At which biaxial strain in the (001) plane does Ba2TiNbO6 (P4/mmm) have an in-plane stress of -3.94 GPa, within 0.70 GPa? The calculations below, done with PBE in Quantum ESPRESSO, answer this. Runs are possible only at -2, -1, +1 and +2 %.

At +1 %, the first run gives 3.21 GPa. The value so far is too high. Since more stretching needs more tensile stress, the next run was -2 %, which gave -7.53 GPa.

Drawing a straight line through the last two results puts the target near -1.0 %. I ran the nearest setting, -1 %, and got -3.57 GPa. That is within the tolerance of the target, so the search ends here.

The table lists every run from the steps above, in order.

```
strain (%)  in-plane stress (GPa)
1                            3.21
-2                          -7.53
-1                          -3.57
```